Goal: among 11 crystals that contain lead, find one with a band gap of 2.0 eV (tolerance 0.1 eV). Each candidate is calculated separately in FLEUR MaX-R8.1 at the PW91 level. Relaxation of the structures was done separately, with PBEsol, before the runs listed here. Candidates with their known mean atomic mass:

\begin{tabular}{lr}
\hline
candidate & mean atomic mass (u) \\
\hline
CaHf2PbO6 (P4/mmm) & 70.0 \\
NaPb (P4/mmm) & 115.1 \\
PbSe (rock salt) & 143.1 \\
ZnPb4 (Ccce) & 178.8 \\
Ca2Si3Pb3 (P-4m2) & 98.3 \\
Lu2Pb2O7 (Fd-3m) & 79.7 \\
BaZr2PbO6 (Pmm2) & 62.3 \\
CdPb3Te3Se (Pmmm) & 149.5 \\
Ba2TiPbO6 (P4/mmm) & 62.6 \\
SrPbF4 (R-3m) & 61.8 \\
PbSb2O6 (P-31m) & 60.7 \\
\hline
\end{tabular}

Guide for the choice: in earlier results for crystals that contain lead, a higher mean atomic mass mostly comes with a smaller band gap.

1. Beginning with Ba2TiPbO6 gives 0.8 eV.
2. The result is below target. Next comes PbSb2O6, whose mean atomic mass is lower at 60.7 u, and it gives 2.0 eV.

Match found. The search ends with this crystal.